To find the strain along [001] under uniaxial stress that brings the minimum direct gap of In2TeS (Fmmm) to 0.282 eV (within 0.006 eV), a series of r2SCAN calculations was run in VASP 6.6.1. Only the following settings can be checked: -0.8, 0, +0.8 and +1.6 %.

First, at +0.8 %: 0.241 eV.

Since the value is too low and the direction is not yet known, a second run was made at -0.8 %. It gives 0.164 eV.

The next setting comes from a straight line through the last two runs, which hits the target at roughly +1.65 %. Nearest available is +1.6 %, with 0.280 eV.

Since this is within tolerance, the search ends after three runs.